This entry searches 10 films with (100) faces for one with a work function of 4.52 eV, within 0.05 eV. Candidates are calculated one by one with PBEsol in GPAW 26.7.0. Mean nearest-neighbour distance for each candidate, from earlier calculations:

\begin{tabular}{lrrr}
\hline
candidate & crystal structure & film & mean nearest-neighbour distance (Å) \\
\hline
In4Au(100) & C2/m & 9.1 Å & 2.8424 \\
NbCrN(100) & P4/nmm & 6.0 Å & 1.9900 \\
MoAs2(100) & C2/m & 15.8 Å & 2.5406 \\
CrP(100) & – & 8 Å, P at the surface & 2.2876 \\
Ni2CuSn(100) & Ama2 & 4.2 Å & 2.4852 \\
Y2Pd2Pb(100) & P4/mbm & 3.9 Å & 2.8003 \\
In(100) & I4/mmm & 7.7 Å & 3.1567 \\
NiPd2RuGe2(100) & P4/nmm & 3.6 Å & 2.4483 \\
HfSi(100) & Pnma & 3.4 Å & 2.5310 \\
CoRuSi2(100) & P2\_1 & 4.6 Å & 2.3169 \\
\hline
\end{tabular}

For films with (100) faces, earlier results indicate that the work function is mostly smaller where the mean nearest-neighbour distance is larger. The search uses this to decide which candidate to try. Starting with NiPd2RuGe2(100) gives a work function of 4.82 eV. This is too high. The next candidate is MoAs2(100), whose mean nearest-neighbour distance is larger, at 2.5406 Å. It gives 4.53 eV. This is the crystal searched for. The search ends.